At which biaxial strain in the (100) plane does the density of KZrCuS3 (Cmcm) reach 3.51 g/cm³, within 0.01 g/cm³? We answer this with PBE calculations in VASP. The workflow accepts only -1, 0, +1 and +2 % as settings, so the answer has to come from this list.

At 0 %, the first calculation yields 3.63 g/cm³. So far the result is too high. We know that stretching a crystal usually lowers its density, so the next run uses +2 % and gives 3.51 g/cm³. This lies within the tolerance, so the search stops here after two runs.